Goal: find the biaxial strain in the (110) plane at which InAs (zinc blende) has a mean nearest-neighbour distance of 2.649 Å within 0.001 Å, using GFN1-xTB calculations in tblite. Sampling is restricted to 0, +1, +2 and +3 %, with nothing in between.

At 0 %, the first run gives 2.635 Å. The value so far is too low. Since stretching a crystal usually moves its atoms apart, the next run moves to +2 %, which gives 2.643 Å.

A straight line through the last two runs reaches the target at about +3.5 %. The nearest available setting, +3 %, gives 2.649 Å. This falls within the tolerance, so the search for 2.649 Å ends with three runs.